This search determines the pressure that gives GeO2 (rutile) a band gap of 3.50 eV within 0.02 eV. Each run is an HSE06@PBE calculation in GPAW. Geometries come from a prior relaxation with PBEsol. Only the following settings can be computed: 0, 1.5, 3 and 6 GPa.

Starting at 3 GPa, the result is 3.57 eV. The result lies above the target. With only one run the trend is unknown, so 0 GPa is tried next and gives 3.41 eV. The last two runs define a straight line that meets the target at about 1.7 GPa. Running at the nearest available setting, 1.5 GPa, gives 3.49 eV. This run is within the tolerance. No further settings are tried.